We search for the biaxial strain in the (11-20) plane at which the volume per atom of SiC (P6_3mc) reaches 10.40 Å³ within 0.03 Å³, computing each run with PBE in GPAW 26.7.0. Runs are possible only at -1, 0, +1 and +2 %, and the search therefore stays within this set.

We start at 0 % and obtain 10.56 Å³. So far the value is too high. We know that stretching a crystal usually gives it more volume. The next run therefore uses -1 % and returns 10.39 Å³. That meets the tolerance, so no further run is needed.